Which of the tin-doped crystals reaches the wanted substitution energy

Among 9 tin-doped crystals, the one with a substitution energy of 1.756 eV, within 0.200 eV, was sought by calculating one candidate after another with PBEsol in VASP 6.6.1.

Previous calculations supply the distance to the site's neighbours for all candidates, listed in the table that follows.

| candidate | crystal structure | defect | mean distance to neighbours (Å) |
|---|---|---|---|
| AlGaAsP | R3m | Sn-doped, cell of 28 atoms | 2.57 |
| Sb2Se3 | – | Sn-doped, sheet, cell of 35 atoms | 2.88 |
| Zn2SiGeP4 | I-4 | Sn-doped, cell of 32 atoms | 2.48 |
| Ti3CN2 | P-3m1 | Sn-doped, cell of 24 atoms | 2.19 |
| Ga4AsN3 | P-43m | Sn-doped, cell of 32 atoms | 2.22 |
| Ga3InCu4O8 | P2/m | Sn-doped, cell of 32 atoms | 2.12 |
| AlGaAg2O4 | P-3m1 | Sn-doped, cell of 32 atoms | 2.07 |
| Al2SiO5 | Pnnm | Sn-doped, cell of 32 atoms | 2.19 |
| GaHO2 | Pmn2_1 | Sn-doped, cell of 32 atoms | 2.16 |

Among tin-doped crystals, a larger distance to the site's neighbours has mostly gone along with a lower substitution energy in earlier results, which served as a guide in this search.

1. Starting with Sn-doped Sb2Se3, the calculation yields -0.086 eV.
2. Being too low, the result leads to Sn-doped AlGaAsP, a candidate with a smaller distance to the site's neighbours of 2.57 Å. Its calculation gives 1.804 eV.

That matches 1.756 eV within the tolerance, so this crystal is the one being looked for.